### Searching crystals of space group I-4m2 that contain arsenic for a wanted elastic constant C13

The task is to find, among 12 crystals of space group I-4m2 that contain arsenic, a crystal with an elastic constant C13 of 39.8 GPa give or take 2.0 GPa. We work through the candidates one by one, using PET-OMAD-S in UPET. For each candidate, the mean nearest-neighbour distance is already known from earlier calculations. The values are collected in the following table.

```
candidate   mean nearest-neighbour distance (Å)
In3AsN2                                    2.26
B3AsN2                                     1.69
Ga3As2P                                    2.41
Al7SbAs6                                   2.48
In7SbAs6                                   2.66
In3As2N                                    2.43
In3Sb2As                                   2.74
Ga5SbAs2P2                                 2.43
AlGa2AsP2                                  2.38
GaIn4As4N                                  2.46
AlGa2As2N                                  2.25
Al2GaSbAs2                                 2.51
```

When choosing among crystals of space group I-4m2 that contain arsenic, it helps that a larger mean nearest-neighbour distance has mostly gone with a lower elastic constant C13 in earlier results for such crystals. We let this guide the search.

First up is Ga5SbAs2P2. Its elastic constant C13 is 48.3 GPa. Too high. The next candidate should have a larger mean nearest-neighbour distance, so we pick Al2GaSbAs2, with 2.51 Å, and get 44.9 GPa. From a straight line through the previous two results, the target should sit at a mean nearest-neighbour distance near 2.63 Å. The best match left is In7SbAs6, whose mean nearest-neighbour distance is 2.66 Å, and it gives 40.5 GPa. So this crystal is the one we were searching for, and we can stop here.